Which of 11 crystals of space group I4/mmm has a heat capacity at 300 K of 9.20 J/(K·mol of atoms), within 0.30 J/(K·mol of atoms)? To answer this, I calculated the heat capacity at 300 K of one candidate after another with PET-OMAD-S in UPET 0.3.1. The mean atomic mass of each candidate is already known and is listed in the following table.

```
candidate,mean atomic mass (u)
NbPd3,103
TaW2,183
CaRh2Ge2,78
LaNi2P2,64
TiMo2,80
Sc2AlN3,26
SrAg2Si2,72
CaCo2Ge2,61
Ti2VCN2,31
YAg2,102
TiH2,17
```

In earlier results for crystals of space group I4/mmm, the ones whose mean atomic mass is higher mostly have a heat capacity at 300 K that is higher. This trend, which I apply only within crystals of space group I4/mmm, guided the choice.

1. For the first candidate, TiMo2, the calculation gives 23.18 J/(K·mol of atoms).
2. Because this is too high, I picked TiH2 next, with a lower mean atomic mass (17 u). The calculation yields 9.38 J/(K·mol of atoms).

With this result, the crystal meets the target value 9.20 J/(K·mol of atoms), and no further candidates were needed.